Calculations with PET-OMat-S in UPET 0.3.1 determine the Debye temperature of 13 crystals that contain silicon, one at a time, until one comes to 342.0 K, within 10.0 K.

For each candidate, the mean atomic mass is known in advance:

\begin{tabular}{lrr}
\hline
candidate & structure & mean atomic mass (u) \\
\hline
Si3P4 & P6\_3 & 29.74 \\
SiGe9 & Imm2 & 68.18 \\
Ru2W3Si10 & C2/m & 68.97 \\
ZrCu2Si2 & I4/mmm & 54.90 \\
Si4PbC5 & P3m1 & 37.96 \\
Si4Ge3Pb2C3 & Cm & 65.06 \\
TiCo2NiSi2 & P2\_1/c & 46.77 \\
Ti5Nb2NiSi8 & Pm & 44.28 \\
Ti3PtSi4 & Pm & 56.38 \\
Ag2HgSiTe4 & I-42m & 119.35 \\
Zr2TaCo2Si3 & Cmc2\_1 & 70.69 \\
ZrTa3Si3Ge & Pm & 98.87 \\
WSi & WC type & 105.96 \\
\hline
\end{tabular}

Earlier results for crystals that contain silicon show that those with a higher mean atomic mass mostly have a lower Debye temperature. This trend guided the choice of candidates.

A first calculation for Ag2HgSiTe4 yields 156.9 K.

Since the value is below the target, Zr2TaCo2Si3 is chosen for its lower mean atomic mass of 70.69 u. Its result is 481.8 K.

A straight line through the last two points suggests a mean atomic mass of about 91.63 u, so ZrTa3Si3Ge, with 98.87 u, is next. It gives 359.7 K.

By a straight line through the two latest results, the target lies near a mean atomic mass of 102.96 u. The nearest remaining candidate is WSi, with 105.96 u, which gives 347.7 K.

The search ends with this crystal, which meets the target of 342.0 K after four runs.